Which of these 9 films with (100) faces has an ionisation energy of 4.491 eV, within 0.100 eV? Each candidate is calculated in turn, with PBE in VASP 6.6.1.

We start from known values. Earlier calculations give the following band gap for the candidates:

\begin{tabular}{lrrr}
\hline
candidate & crystal structure & film & band gap (eV) \\
\hline
MgSiO3(100) & C2/m & 18.8 Å & 4.370 \\
CaMnO3(100) & Pnma & 10.7 Å & 0.381 \\
Zn5TeSe4(100) & I-4m2 & 4.1 Å & 1.957 \\
AlIn2SbAs2(100) & Imm2 & 8.7 Å & 0.902 \\
TiO2(100) & rutile & 13.9 Å & 2.172 \\
Sr2ZrTiO6(100) & I4/m & 5.7 Å & 3.543 \\
Ge3Sn2(100) & C2/m & 12.5 Å, H-capped & 0.207 \\
Ga3In2As5(100) & Imm2 & 8.4 Å & 0.949 \\
Al5AsP4(100) & I-4 & 8.8 Å & 0.616 \\
\hline
\end{tabular}

Earlier data on films with (100) faces help here. Those with a larger band gap tend to have a higher ionisation energy. So the band gap points to the next candidate. The first candidate is CaMnO3(100). Its ionisation energy comes out at 5.496 eV. Too high. Next comes a crystal with a smaller band gap, Ge3Sn2(100) (0.207 eV). Result: 4.507 eV. The tolerance is met, so this is the crystal we wanted.